Here we're looking for the biaxial strain in the (001) plane that gives Ga2AsP (P-4m2) a minimum direct gap of 0.82 eV, within 0.01 eV. The calculations are done with RPBE in Elk 10.4.9. For the structures, we started from ones relaxed with PBE. The runs are limited to -0.5, 0, +0.5 and +1 %, with nothing in between.

Our first run is at 0 %, and it comes out at 0.93 eV. The value is above the target, but one run doesn't tell us which way to move. At +1 % we get 0.82 eV. This is close enough to 0.82 eV, within the tolerance, so the search is done after two runs.